## Following the volume per atom of Mn2CoPd (P4/mmm) as the strain along [001] under uniaxial stress changes, up to the target value

Using PBEsol in VASP 6.6.1, we look for the strain along [001] under uniaxial stress that brings the volume per atom of Mn2CoPd (P4/mmm) to 12.80 Å³, within 0.01 Å³. We're limited here, because the only settings available for a run are -2, -1, 0, +1 and +2 %.

We start at 0 %, which gives 12.83 Å³. The value so far is too high, and since stretching a crystal usually gives it more volume, the next setting to try is -2 %, which gives 12.76 Å³. From the last two runs, a straight line suggests about -0.9 %. So -1 % is next, being the nearest we have, and it comes out at 12.80 Å³. That is within the tolerance of the target, so the search stops here.